**Screening films with (11-20) faces by ionisation energy**

The question is which of 13 films with (11-20) faces has an ionisation energy of 5.32 eV, within 0.10 eV. We calculate the ionisation energy one candidate at a time with PBEsol in GPAW 26.7.0. The crystal structures had been relaxed beforehand with LDA.

The band gap for each candidate is already known from earlier calculations:

```
candidate        crystal structure                    film  band gap (eV)
LiZnSb(11-20)               P6_3mc                   6.5 Å           0.28
GaInSb2(11-20)                 R3m                   4.4 Å           1.12
Na2YScF8(11-20)                  –  8 Å, Sc at the surface           6.54
InCuPI(11-20)                  R3m                  18.6 Å           0.81
GaInAsN(11-20)                 R3m                   3.6 Å           1.56
Ga2SbP(11-20)                  R3m                   8.1 Å           0.87
MnCdTe2(11-20)               P-3m1                   4.1 Å           0.46
Cd2TeS(11-20)                 P3m1                   4.3 Å           2.33
Ga2AsP(11-20)                  R3m                   7.8 Å           1.00
CsICl2(11-20)                 R-3m                  12.0 Å           2.14
ZnCdO2(11-20)                  R3m                   5.0 Å           1.07
NaYF4(11-20)                     –   8 Å, Y at the surface           6.16
BiSb(11-20)                    R3m                   6.6 Å           0.22
```

Within films with (11-20) faces, the ionisation energy is mostly higher when the band gap is larger, based on earlier results. We lean on that here.

The first candidate is GaInAsN(11-20), and its ionisation energy comes out at 5.14 eV.

We fell short, so the next pick has a larger band gap. That is Cd2TeS(11-20), with 2.33 eV, giving 5.76 eV.

A straight line through the last two results puts the target at a band gap of about 1.78 eV. Of the crystals left, CsICl2(11-20) comes nearest, at 2.14 eV, and it gives 5.72 eV.

Closing note on this search. The results so far, read together with the guiding rule, put the band gap of the wanted crystal between 1.56 eV and 2.14 eV. Among the candidates not yet tried, none has a band gap in that range. Nearest so far: 5.14 eV, for GaInAsN(11-20).